At which isotropic strain does the energy above the undeformed crystal of SiC (wurtzite) come to 65 meV/atom, within 3 meV/atom? This is answered by LDA calculations carried out in the unnamed code. Runs are restricted to -3, -2.4, -1.8 and −1.2 %, and no other settings can be used.

A first run is made at −2.4 %, giving 41 meV/atom.

It is known that the energy rises as the crystal is deformed further. With the current value too low, −3 % was therefore chosen next, and 64 meV/atom was obtained.

With 64 meV/atom at −3 %, the 65 meV/atom target is reached after two runs.